Here we search 9 crystals that contain arsenic for a band gap of 0.254 eV, allowing 0.040 eV. The calculations use PBE in CP2K and treat one candidate at a time.

The table below lists the mean atomic mass of each candidate, which is already known.

```
candidate,mean atomic mass (u)
Ga2SbAsP2 (Imm2),66
Al2SbAs (Pmn2_1),63
Ca12AsP3N4 (Pm),35
Al2GaInSb2As2 (Fmm2),79
Li3Cu3AsN (Pmmm),38
MnCoAs (P-62m),63
ZnCdGe2As4 (I-4),78
Ga6As5P (P3m1),69
Ba3BiAs (P6_3/mmc),139
```

Among crystals that contain arsenic, a higher mean atomic mass has mostly gone together with a smaller band gap in earlier results. This helps us decide which candidate to try next. Our starting candidate is Ba3BiAs. Its band gap turns out to be 0.000 eV. The result is below the target. We therefore choose a candidate with a lower mean atomic mass, namely ZnCdGe2As4 at 78 u, and obtain 0.000 eV. Since the value is too low, the next candidate should have a lower mean atomic mass. We take Al2SbAs, with 63 u, which gives 0.989 eV. Since the value is too high, the next candidate should have a higher mean atomic mass. We take Ga6As5P, with 69 u, which gives 0.279 eV. With this, the target of 0.254 eV is met, and the search among the crystals ends.